The task is to find the shear strain between [001] and [110] that brings the maximum zone-centre phonon frequency without LO shift of BAs (zinc blende) to 695 cm⁻¹, within 1 cm⁻¹. Each run is a PBEsol calculation in VASP 6.6.1. Only the settings 0, +1.12, +2.25 and +3.38 % are open to us.

We begin at 0 %. The result is 691 cm⁻¹. The search starts at the edge of the range of settings. That first value is already too low. So every remaining candidate lies on one side. Next comes +1.12 %. The result is 697 cm⁻¹. Consider the neighbours 0 % and +1.12 %. One result lies below 695 cm⁻¹, the other above. Both lie outside the tolerance. The closer of the two is +1.12 %, at 697 cm⁻¹. Drawing a straight line between them gives about +0.7 % for the target.